A crystal of the required maximum zone-centre phonon frequency without LO shift among crystals of four elements

Using PBEsol in VASP, we calculated the maximum zone-centre phonon frequency without LO shift of one candidate at a time, looking among 13 crystals of four elements for a value of 217.7 cm⁻¹ within 20.0 cm⁻¹. The table below listed the candidates with their mean atomic mass, which was known before the search began.

```json
[
  {"candidate": "Mg2GeSnN4", "structure": "Pc", "mean atomic mass (u)": 37.00},
  {"candidate": "BeAg2PbS4", "structure": "I-42m", "mean atomic mass (u)": 70.02},
  {"candidate": "Ba2LaAsO6", "structure": "Fm-3m", "mean atomic mass (u)": 58.45},
  {"candidate": "ScTaAlGa", "structure": "Pmm2", "mean atomic mass (u)": 80.65},
  {"candidate": "CsKNiF6", "structure": "F-43m", "mean atomic mass (u)": 38.30},
  {"candidate": "Ga2InAs2P", "structure": "I-4m2", "mean atomic mass (u)": 72.51},
  {"candidate": "ZrHfSeO3", "structure": "Pmm2", "mean atomic mass (u)": 66.11},
  {"candidate": "ZrNb2CN2", "structure": "Immm", "mean atomic mass (u)": 52.84},
  {"candidate": "Zn3CdSeS3", "structure": "Pm", "mean atomic mass (u)": 60.46},
  {"candidate": "AlIn2SbN2", "structure": "Imm2", "mean atomic mass (u)": 67.73},
  {"candidate": "InTlSeS", "structure": "R3m", "mean atomic mass (u)": 107.56},
  {"candidate": "SrMg2CO", "structure": "P3m1", "mean atomic mass (u)": 32.85},
  {"candidate": "SiGeS2O2", "structure": "C2", "mean atomic mass (u)": 32.81}
]
```

Among crystals of four elements, earlier results showed that the maximum zone-centre phonon frequency without LO shift was mostly lower where the mean atomic mass was higher. The search followed this trend. For the first candidate, Ba2LaAsO6, the calculation gave 723.5 cm⁻¹. Since the last result was too high, a candidate with a higher mean atomic mass was taken. For ScTaAlGa (80.65 u), 315.7 cm⁻¹ was obtained. The last value exceeded the target, so InTlSeS, with its higher mean atomic mass of 107.56 u, was calculated next, giving 224.9 cm⁻¹. This crystal fell within the tolerance, so the search was complete after three runs.